We search 16 crystals of space group Cmmm for one with a mean nearest-neighbour distance of 2.70 Å, within 0.03 Å. One candidate at a time is calculated with PBEsol in VASP. We already know the mean atomic mass of each candidate. These values are listed here.

```
candidate,mean atomic mass (u)
CoNi4Si5,43
TiTaAl6,49
SrZr2PbO6,57
Fe2Sn,77
MoSi,62
HfTi3O8,38
Mg7ZnO8,23
Al8CuIr2Ru,64
MgNiF4,26
Zr2InCuAu,112
MnMoO4,36
CoNiPd2,83
LaCu2Pt3,142
V5Si,47
Cr3Mo,63
Zr2GaInN4,53
```

Earlier results for crystals of space group Cmmm show that those with a higher mean atomic mass mostly have a larger mean nearest-neighbour distance. This rule guides the choice of the next candidate.

First, SrZr2PbO6 is calculated. The result is a mean nearest-neighbour distance of 2.19 Å. This is too low, so the next candidate should have a higher mean atomic mass. We take Zr2InCuAu, whose mean atomic mass is 112 u. It gives 2.69 Å. This result is within the tolerance, so this is the crystal being sought.